## Searching crystals that contain iodine for a specified transverse speed of sound

Among 9 crystals that contain iodine, one with a transverse speed of sound of 1.14 km/s to within 0.02 km/s is sought. Candidates are calculated one after another, using MACE-MPA-0+D3(BJ) in MACE. Values of mean nearest-neighbour distance for the candidates, as obtained in earlier calculations, are collected below.

```
candidate     structure  mean nearest-neighbour distance (Å)
Cs2Sn2I3Br3        Pmmm                                 3.20
BaCSIN           P2_1/m                                 2.09
K2PtI2Br2          Cmmm                                 2.77
K2PtI3Br           Amm2                                 2.80
Ba2C2S2IN2Cl         Pm                                 2.04
K2PtIBr3           Amm2                                 2.75
Cs2TeI6           Fm-3m                                 3.23
Zn2PI              P3m1                                 2.41
AgBiAsI             R3m                                 2.89
```

Among crystals that contain iodine, a larger mean nearest-neighbour distance has in earlier results mostly gone with a lower transverse speed of sound, and the choice is made accordingly. K2PtI3Br is calculated first. Its transverse speed of sound is 1.28 km/s. The result is too high. The next candidate therefore has a larger mean nearest-neighbour distance: Cs2Sn2I3Br3, at 3.20 Å, which gives 1.46 km/s. For Cs2Sn2I3Br3, the result departs from the target instead of approaching it. This indicates that the mean nearest-neighbour distance does not account for everything. The search continues nonetheless. As the result lies above the target, Cs2TeI6 is chosen next for its larger mean nearest-neighbour distance of 3.23 Å. It yields 1.13 km/s. With this result the target of 1.14 km/s is met within the tolerance, and the search among the crystals ends here.